Searching crystals that contain chlorine for a target mean nearest-neighbour distance

Calculations with rev-vdW-DF2 in VASP, performed for one candidate at a time, were used to find which of 13 crystals that contain chlorine has a mean nearest-neighbour distance of 2.3777 Å, within 0.0300 Å.

The mean atomic mass of each candidate is already known and listed below.

| candidate | structure | mean atomic mass (u) |
|---|---|---|
| NiCl2 | fluorite | 43.20 |
| HfCl4 | P2/c | 64.06 |
| NbCl3O | P-42_1m | 43.05 |
| Cr3InCl4O4 | Fmm2 | 39.72 |
| KInBrCl | Amm2 | 67.32 |
| NiBrCl | Cc | 58.02 |
| Ga2BiCl | P-6m2 | 95.97 |
| YbGeAsCl | R3m | 89.01 |
| MnCl3 | R-3 | 40.32 |
| AuBiCl4 | Cmmm | 91.29 |
| CoSnCl6 | R3 | 48.79 |
| BiSCl | Pnma | 92.16 |
| Bi2PCl | P3m1 | 121.10 |

For crystals that contain chlorine, earlier results indicate that the mean nearest-neighbour distance is mostly larger where the mean atomic mass is higher. This served as a guide in the search.

We began with AuBiCl4, whose mean nearest-neighbour distance comes out as 2.6838 Å. Being too high, the value calls for a lower mean atomic mass. For KInBrCl, with 67.32 u, the result is 3.0678 Å. Against the expected trend, KInBrCl moved the result further from the target. Since the mean atomic mass does not account for everything, we continued. With the value above the target, we turned to Cr3InCl4O4, whose mean atomic mass is lower at 39.72 u, giving 2.1205 Å. Assuming a linear relation between the last two points, the target corresponds to a mean atomic mass of roughly 47.21 u. Among the candidates left, CoSnCl6 is closest at 48.79 u, and it yields 2.4186 Å. Following the linear estimate of about 47.55 u for the mean atomic mass, the next candidate was NiCl2 (43.20 u), which yields 2.6164 Å. Moving away from the target, the result of NiCl2 shows that the mean atomic mass is not the only relevant factor. We continued with further candidates. Next, MnCl3 was chosen for its lower mean atomic mass of 40.32 u, since the previous value was too high. It yields 2.3719 Å. With this result within the tolerance, the crystal meets the target of 2.3777 Å, and no further candidates were examined.